**Dependence of the minimum optical phonon frequency of GaAs (zinc blende) on biaxial strain in the (001) plane**

For GaAs (zinc blende), the biaxial strain in the (001) plane that gives a minimum optical phonon frequency of 234 cm⁻¹ within 1 cm⁻¹ is determined with MACE-MPA-0, using MACE. Runs are possible only at the following settings: -3, -1.5, +1.5 and +3 %.

The initial calculation is performed at +1.5 % and yields 241 cm⁻¹. The value exceeds the target. Since the direction is not known from a single run, a second run is made at −3 %, giving 253 cm⁻¹. A straight line through the last two runs reaches the target at about +4.1 %. The nearest available setting, +3 %, gives 234 cm⁻¹. The result is close enough to 234 cm⁻¹, so the search is ended. In total, three runs were made.